The aim was to identify, among 11 point defects in crystals that contain silicon, a crystal whose substitution energy is -1.512 eV to within 0.200 eV, with each candidate calculated in turn by PBE in the unnamed code. The following table collects the changes in volume per atom of the candidates, which are known from earlier calculations.

\begin{tabular}{lrrr}
\hline
candidate & crystal structure & defect & change in volume (\%) \\
\hline
Si3Ge3N8 & Cc & Bi-doped, cell of 28 atoms & 4.71 \\
CoSi2 & fluorite & Zn-doped, cell of 24 atoms & 2.58 \\
HfTiSi4 & C2/m & Sc-doped, cell of 36 atoms & 0.13 \\
Co4NiSi10 & C2/m & Au-doped, cell of 30 atoms & 3.38 \\
TiTaSi4 & C2/m & Ni-doped, cell of 36 atoms & -1.08 \\
LaCu2Si2 & I4/mmm & Zn-doped, cell of 25 atoms & 0.69 \\
NiPtIr2Si4 & Pm & Sb-doped, cell of 32 atoms & 2.23 \\
Zn2Cd2SiGeS8 & C2/m & Al-doped, cell of 56 atoms & -0.37 \\
Si4GeSn3 & P2 & As-doped, cell of 32 atoms & -1.31 \\
V2Si3C5 & P3m1 & Sb-doped, cell of 40 atoms & 2.18 \\
CoPtSi2 & Pmc2\_1 & Cu-doped, cell of 32 atoms & 0.75 \\
\hline
\end{tabular}

Among point defects in crystals that contain silicon, a larger change in volume per atom has mostly gone with a higher substitution energy in earlier results, and the choice of candidates is guided by this.

We began with Sb-doped NiPtIr2Si4, whose substitution energy comes out as 1.675 eV. As the result is too high, Ni-doped TiTaSi4 was taken next because of its smaller change in volume per atom, -1.08 %, and it gives -1.470 eV. This matches the target of -1.512 eV within the tolerance, so this crystal is the one in question.